Calculations with rev-vdW-DF2 in VASP are used to find out which biaxial strain in the (0001) plane brings the band gap of Bi2S3 (R-3m) to 0.651 eV, to within 0.010 eV. No settings other than -1.5, -0.75, 0, +0.75 and +1.5 % can be used in the calculations.

Starting at 0 %, the calculated value is 0.571 eV. This is lower than the target. To see which direction helps, a second run is made at -1.5 %, with a result of 0.678 eV. The target lies between the results at -1.5 % and 0 %, so the next run is at -0.75 %, between the two. It gives 0.625 eV. The search ends without a match. The results for -1.5 % and -0.75 % bracket the target of 0.651 eV, but both are outside the tolerance, and there is no setting between them. The nearest result is 0.625 eV, from -0.75 %. Drawing a straight line between the two results gives an estimate of about -1.12 % for the target.